**Dependence of the strain normal to the plane of CdSn5S6 (Pm) on biaxial strain in the (010) plane**

For CdSn5S6 (Pm), the biaxial strain in the (010) plane is sought that gives a strain normal to the plane of −0.7 %, with a tolerance of 0.1 %. All runs use r2SCAN+rVV10 in the unnamed plane-wave code. No setting other than -1.5, -0.75, +0.75 and +1.5 % can be used in the runs.

Starting at +0.75 %, the calculation yields −0.4 %. The current result is too high. It is known that a crystal that is stretched in a plane usually gets thinner across it, so the search moves to +1.5 %, where the value is −0.7 %. The value is within the tolerance, which ends the search after two runs.